I looked for the pressure at which Si2GeN4 (R3m) has a lattice parameter c of 13.6288 Å, allowing 0.0070 Å either way, and used LDA in VASP for every run. The available settings are 0, 2.5, 5, 7.5 and 10 GPa. No runs are possible between or beyond these values.

The first run, at 0 GPa, gave 13.6690 Å. The current value is too high. Pressure usually shortens the lattice parameters, so I chose 2.5 GPa as the next setting. It gave 13.6314 Å. Since this lies within the tolerance, no further runs were needed. The search took two runs in total.